**Searching among films that contain palladium for a target maximum atomic spin moment**

Goal: find which of 9 films that contain palladium has a maximum atomic spin moment of 2.1 μB, within 0.1 μB. We calculate the maximum atomic spin moment one candidate at a time with PBE in SIESTA 5.4.2.

From earlier calculations we already know the density of states near the Fermi level for every candidate. Here they are:

```json
[
  {"candidate": "Fe3Pd(111)", "crystal structure": "Cu3Au type", "film": "8.6 Å", "DOS within 0.2 eV of the Fermi level (states/eV per atom)": 1.2},
  {"candidate": "CoPd(111)", "crystal structure": "–", "film": "8 Å, Pd at the surface", "DOS within 0.2 eV of the Fermi level (states/eV per atom)": 0.9},
  {"candidate": "NiPdPt2(110)", "crystal structure": "Pmmm", "film": "4.5 Å", "DOS within 0.2 eV of the Fermi level (states/eV per atom)": 1.8},
  {"candidate": "Fe2CoPd(110)", "crystal structure": "P4/mmm", "film": "7.8 Å", "DOS within 0.2 eV of the Fermi level (states/eV per atom)": 0.8},
  {"candidate": "FePd3(100)", "crystal structure": "Pmmn", "film": "4.4 Å", "DOS within 0.2 eV of the Fermi level (states/eV per atom)": 0.9},
  {"candidate": "Ni3Pd(100)", "crystal structure": "Pmmn", "film": "4.2 Å", "DOS within 0.2 eV of the Fermi level (states/eV per atom)": 1.9},
  {"candidate": "FeCoPd2(110)", "crystal structure": "Pmmm", "film": "4.4 Å", "DOS within 0.2 eV of the Fermi level (states/eV per atom)": 1.1},
  {"candidate": "Fe2PdPt(110)", "crystal structure": "P4/mmm", "film": "7.7 Å", "DOS within 0.2 eV of the Fermi level (states/eV per atom)": 1.0},
  {"candidate": "NiPd(100)", "crystal structure": "C2/m", "film": "8.7 Å", "DOS within 0.2 eV of the Fermi level (states/eV per atom)": 1.7}
]
```

In earlier results for films that contain palladium, those with a higher density of states near the Fermi level mostly showed a smaller maximum atomic spin moment. So we lean on the density of states near the Fermi level when choosing.

1. Starting with FePd3(100): 3.5 μB.
2. Since the value exceeds the target, the next candidate is Fe3Pd(111), whose density of states near the Fermi level is higher at 1.2 states/eV per atom. Its result is 3.0 μB.
3. A straight line through the last two results puts the target at a density of states near the Fermi level of about 1.7 states/eV per atom. Of those left, NiPd(100) (1.7 states/eV per atom) is closest, and it gives 0.9 μB.

Search closed after three runs without a hit. Going by the results so far and the rule we used to steer the search, the crystal we want should have a density of states near the Fermi level between 1.2 states/eV per atom and 1.7 states/eV per atom, but none of the remaining candidates falls in that window. The closest was Fe3Pd(111), at 3.0 μB.